We search among 12 crystals of space group P-43m for one whose band gap equals 0.572 eV to within 0.050 eV. Each candidate is calculated in turn, using PW91 in PySCF 2.15.1. The structures used here were not relaxed with the same method but had been relaxed beforehand with PBEsol.

Below, the candidates are listed together with their mean atomic mass, which is already known.

```
candidate  mean atomic mass (u)
AlIn3P4                      62
Si5Ge3                       45
Ti3SiGe4                     58
Ge3Sn5                      101
SiGe4Sn3                     84
Ta3SiGe4                    108
AlB3As4                      45
Ge3C5                        35
GaAl3As4                     56
Al3GaBi4                    123
Al3BAs4                      49
Al3InP4                      40
```

The choice of candidates is guided by what earlier results show for crystals of space group P-43m, namely that those with a higher mean atomic mass mostly have a smaller band gap. We start with Al3GaBi4, for which the calculation gives 0.000 eV. Since the value lies below the target, we turn to a crystal with a lower mean atomic mass, namely Ge3Sn5 with 101 u, and obtain 0.000 eV. Being below the target, the result points toward a lower mean atomic mass, so we calculate SiGe4Sn3 (84 u) and find 0.000 eV. That result is too low, so a crystal with a lower mean atomic mass comes next: Ti3SiGe4, whose mean atomic mass is 58 u. It gives 0.000 eV. Because the last value is too low, the next candidate should have a lower mean atomic mass. Ge3C5, at 35 u, is chosen and yields 1.279 eV. From the last two points, a straight line reaches the target at a mean atomic mass of about 48 u. We therefore calculate Al3BAs4, whose mean atomic mass of 49 u is closest, and obtain 0.583 eV. This is within the tolerance around the target of 0.572 eV, so the crystal sought has been found.